### WMoTe2S2 (single layer): finding the biaxial strain in its plane that gives the wanted film height

The question here is which biaxial strain in its plane brings the film height of WMoTe2S2 (single layer) to 3.714 Å, within 0.005 Å. I ran PBEsol in VASP to find it. The available runs cover 0, +1, +2 and +4 % and nothing in between.

At 0 % the result is 3.820 Å.

My first run used a setting at one end of the available range, and the value came out too high. That left only the settings on one side. I ran +2 % next, and it gave 3.761 Å.

The linear estimate from the last two points is +3.6 %. I take +4 % as the nearest available setting. It gives 3.715 Å.

That is within the tolerance, so I ended the search here after three runs.